Target shear modulus within crystals of space group Cm

The target is a shear modulus of 51 GPa, within 2 GPa. The candidates are 13 crystals of space group Cm. One candidate at a time is calculated with MACE-MPA-0 in MACE 0.3.16.

Each candidate has a mean nearest-neighbour distance from earlier calculations. These values are collected in the table.

| candidate | mean nearest-neighbour distance (Å) |
|---|---|
| CdPb3Te2Se2 | 3.0504 |
| TaNb3As2P2 | 2.5466 |
| HfSi3Ge2C2 | 2.0594 |
| ZrHfInTlO6 | 2.0565 |
| Ga7InAs3P5 | 2.4111 |
| Cu2GeSe3 | 2.3942 |
| Al5SbAs4 | 2.4891 |
| MgZn3CdO5 | 2.0174 |
| BaSr3I4O2 | 2.8152 |
| YAl2Ga4InN8 | 1.9549 |
| Sc2TiGeO7 | 1.8517 |
| YAlGaN3 | 1.9789 |
| Hf2Ta3C5 | 2.2533 |

For crystals of space group Cm, the mean nearest-neighbour distance and the shear modulus tend to move in opposite directions. A larger mean nearest-neighbour distance usually means a lower shear modulus. The search uses this pattern. Candidate one is MgZn3CdO5. The calculated value is 36 GPa. The value is too low. The search moves to a smaller mean nearest-neighbour distance. For Sc2TiGeO7, with 1.8517 Å, the result is 51 GPa. The crystal matches the target within the tolerance. No further candidates are needed.